**Screening films with (111) faces for a wanted ionisation energy**

The aim is to find which of 10 films with (111) faces has an ionisation energy of 3.5 eV, within 0.2 eV. The ionisation energy is calculated for one candidate at a time with LDA in GPAW 26.7.0. Earlier calculations give the following values of mean nearest-neighbour distance for the candidates.

```
candidate       crystal structure                     film  mean nearest-neighbour distance (Å)
Cs2SnCl6(111)               Fm-3m                    5.8 Å                                 2.66
K2S(111)             antifluorite                    4.2 Å                                 3.11
Cs2GeCl6(111)               Fm-3m                   17.1 Å                                 2.56
SnF2(111)                fluorite                   16.7 Å                                 2.32
Li3Sb(111)             Cu3Au type                    4.7 Å                                 2.78
CsLiGeCl6(111)                  –  11 Å, Li at the surface                                 2.43
K2Se(111)            antifluorite                    8.6 Å                                 3.22
CsCuGeCl6(111)                  –  11 Å, Cu at the surface                                 2.31
Cs2TeCl6(111)               Fm-3m                   11.6 Å                                 2.74
CsAgGeCl6(111)                  –  11 Å, Ag at the surface                                 2.43
```

Among films with (111) faces, a larger mean nearest-neighbour distance has mostly come with a lower ionisation energy in earlier results. The search used this to decide which candidate to try.

The first calculation, for SnF2(111), gives 5.6 eV. The result is above the target, so we choose a crystal with a larger mean nearest-neighbour distance, namely Cs2TeCl6(111) (2.74 Å). It gives 6.1 eV. Cs2TeCl6(111) moves the result away from the target instead of closer, so other factors besides the mean nearest-neighbour distance matter. The search goes on. Since the value is too high, the next candidate is K2Se(111), with a larger mean nearest-neighbour distance of 3.22 Å. Its result is 3.6 eV. This crystal is therefore the one the search was looking for.